We ask at which biaxial strain in the (10-10) plane the band gap of AlN (wurtzite) reaches 5.814 eV, within 0.010 eV. We answer this with HSE06 calculations in Quantum ESPRESSO. Structural relaxation preceded these calculations and used r2SCAN. Calculations are available only at -3.6, -2.4, -1.2 and 0 %.

We start at 0 %. This gives 5.621 eV. At the edge of the available range, the first setting gives a value below the target. The search is thus restricted to one side. Setting -2.4 % is tried next and yields 5.812 eV. The target, 5.814 eV, is thus met within the tolerance. In total the search took two runs.